To find the biaxial strain in the (0001) plane at which the strain normal to the plane of LuYSe2F2 (R-3m) comes to -0.853 %, give or take 0.090 %, I did a series of MACE-MPA-0 runs in MACE 0.3.16. The only settings available for runs are -1.6, -0.8, +0.8 and +1.6 %.

I started at +0.8 %, which gives -0.449 %. The result so far is too high. Since a crystal that is stretched in a plane usually gets thinner across it, I moved to +1.6 %, which gives -0.893 %. This meets the target of -0.853 % within the tolerance, and I stopped after two runs.